We look for the share of Hf replaced by Zr that brings the density of HfN (rock salt) to 7.365 g/cm³, allowing a deviation of 0.300 g/cm³. The runs are PBE calculations carried out in Quantum ESPRESSO 7.5. Calculations are available only at 0, 25, 50, 75 and 100 %, so the answer has to be chosen from among these settings.

At 75 %, the first run gives a value of 8.745 g/cm³. Since the result is too high and a single point gives no direction, a second run at 25 % is needed. It yields 11.971 g/cm³. A straight line through the last two runs reaches the target at about 96 %. The nearest available setting is 100 %, which gives 7.177 g/cm³. This meets the target of 7.365 g/cm³ within the tolerance, which ends the search.